## Finding a crystal with a wanted electron affinity among films with (100) faces

An electron affinity of 3.812 eV, within 0.100 eV, is wanted from one of 17 films with (100) faces. Calculations with PBEsol in Quantum ESPRESSO test the candidates one after another. From earlier calculations, the candidates have these band gaps:

| candidate | crystal structure | film | band gap (eV) |
|---|---|---|---|
| Al2GaP2N(100) | Imm2 | 7.2 Å | 0.657 |
| Si2Ge2AsN3O2(100) | – | 10 Å, As at the surface | 1.435 |
| HfO2(100) | P4_2/nmc | 3.6 Å | 3.926 |
| B3Sb2As(100) | Imm2 | 7.2 Å | 0.258 |
| RbGeCl3(100) | P2_1/m | 10.9 Å | 3.716 |
| Ga5P4N(100) | Imm2 | 7.4 Å | 1.442 |
| Cd2HgF6(100) | Immm | 5.8 Å | 1.962 |
| Zn3Hg3Te2Se4(100) | – | 11 Å, Te at the surface | 0.454 |
| SiGeO4(100) | P2_1 | 4.3 Å | 4.266 |
| CdPbSe2(100) | Pmn2_1 | 6.1 Å | 0.754 |
| CsSrBr3(100) | Pnma | 4.2 Å | 3.812 |
| Cd3Te2Se(100) | I-4m2 | 6.7 Å | 1.330 |
| Pb2SeS(100) | P4/nmm | 4.3 Å | 1.609 |
| AlIn4As5(100) | I-4m2 | 8.5 Å | 0.924 |
| HfTiO4(100) | Pmn2_1 | 7.8 Å | 3.971 |
| AlIn2Cu3O6(100) | C2/m | 7.0 Å | 0.175 |
| Ga3As2P(100) | Imm2 | 3.9 Å | 1.599 |

Earlier results on films with (100) faces show band gap and electron affinity moving in opposite directions in most cases. So a larger band gap points to a smaller electron affinity. Starting with CsSrBr3(100), we obtain 2.337 eV. That is too low. So we take a crystal with a smaller band gap: Ga3As2P(100), at 1.599 eV. It gives 3.736 eV. This is the crystal we looked for.